Selection of a crystal from crystals of space group Pmm2 by its minimum optical phonon frequency

Among 11 crystals of space group Pmm2, a crystal with a minimum optical phonon frequency of 75 cm⁻¹, within 6 cm⁻¹, is sought. Calculations with PBEsol in VASP 6.6.1 are carried out for one candidate after another. Values of the bulk modulus from earlier calculations are given below for all candidates.

| candidate | bulk modulus (GPa) |
|---|---|
| Ta2SiGe | 188 |
| VWC2 | 346 |
| ScCuTeO | 81 |
| LiScTeS | 55 |
| Si7Sn | 84 |
| AlGaSbN | 79 |
| TaNbN2 | 351 |
| Al2GaBSb4 | 61 |
| NiIrSiGe | 202 |
| Al5InAs6 | 70 |
| Al4SbAs3 | 66 |

The choice was guided by earlier results for crystals of space group Pmm2, in which the minimum optical phonon frequency is mostly higher where the bulk modulus is higher.

Al5InAs6 is calculated first. A minimum optical phonon frequency of 49 cm⁻¹ is obtained. A crystal with a higher bulk modulus is required, as the last value is too low. Si7Sn, whose bulk modulus is 84 GPa, yields 75 cm⁻¹. The target of 75 cm⁻¹ is matched within the tolerance by this crystal, and the search was closed after two runs.